The task is to locate the pressure at which Cu7Rh (P-6m2) reaches a mean nearest-neighbour distance of 2.3434 Å, with a tolerance of 0.0030 Å. Calculations were done with r2SCAN in VASP 6.6.1. Only the following settings can be checked: 0, 2.5, 5, 7.5 and 10 GPa.

Starting at 0 GPa yields 2.3625 Å. The value so far is too high. Since pressure usually brings the atoms closer together, the next run moves to 5 GPa, which gives 2.3358 Å.

From the last two points, a linear estimate places the target at about 3.6 GPa. The run at 2.5 GPa, the closest setting, returns 2.3486 Å. For the neighbouring settings 2.5 GPa and 5 GPa, the results sit on either side of 2.3434 Å, but neither lies within tolerance. The search closes here without a match. Nearest is 2.5 GPa at 2.3486 Å, and linear interpolation suggests about 3.5 GPa.